**Adjusting pressure in WMoN (R3m) until the volume per atom matches the target**

Target for WMoN (R3m): a volume per atom of 11.81 Å³, within 0.01 Å³. I change the pressure and calculate each setting with PBEsol in VASP. I can only run the calculations at 0, 1.5, 3, 4.5 and 6 GPa.

The first run, at 3 GPa, gives 11.76 Å³.

So far the result is too low. I know that pressure lowers the volume per atom, so the next setting to try was 1.5 GPa. It gave 11.81 Å³.

Close enough to 11.81 Å³. Search done.